# Locating the biaxial strain in the (10-10) plane at which Al7InN8 (P3m1) reaches a target band gap

Target: a band gap of 1.30 eV for Al7InN8 (P3m1), within 0.01 eV. Variable: biaxial strain in the (10-10) plane. Method: PBEsol in GPAW. The available settings are limited to -2, -1, 0, +1 and +2 %.

The search begins at +2 %, with a result of 1.18 eV. The first run used the setting at one end of the range, and its value came out too low. That leaves only the settings on one side, so +1 % is tried next. It gives 1.30 eV. The target was 1.30 eV. This result is within tolerance, and the search stops here.